The aim here is to find the pressure at which Y2GaInS6 (P-6m2) has a minimum direct gap of 1.269 eV to within 0.010 eV. We address this with HSE06@PBE in GPAW. The crystal structures had been relaxed with r2SCAN before these calculations. Runs are available at 0, 1.5, 3, 4.5 and 6 GPa and at no other settings.

The first run, at 4.5 GPa, gives 1.461 eV.

This is too high. We needed a second point to see which direction helps and chose 3 GPa, which gives 1.401 eV.

The linear estimate based on the last two runs is about -0.3 GPa. Running at 0 GPa, the nearest setting on offer, gives 1.262 eV.

The result falls within the tolerance, so this setting is the one we keep.